Setting the density of ScAlInN3 (P3m1) by adjustment of the biaxial strain in the (0001) plane

Calculations with Quantum ESPRESSO 7.5, using WC, are employed to determine the biaxial strain in the (0001) plane at which the density of ScAlInN3 (P3m1) equals 6.00 g/cm³ to within 0.01 g/cm³. Calculations are, however, available only at -1, -0.5, 0, +0.5 and +1 %, so the answer must be drawn from these settings alone.

A first calculation at 0 % produces 5.90 g/cm³. −0.5 % is the setting taken next. The reasoning is straightforward: the value is at present too low, and stretching a crystal usually lowers its density. At −0.5 % the calculation gives 5.95 g/cm³. Drawing a straight line through the two most recent results, one expects the target at roughly −1.00 %. At −1 %, the nearest available setting, the value is 6.00 g/cm³. As this is within the tolerance of the target, the search is complete, having required three runs in all.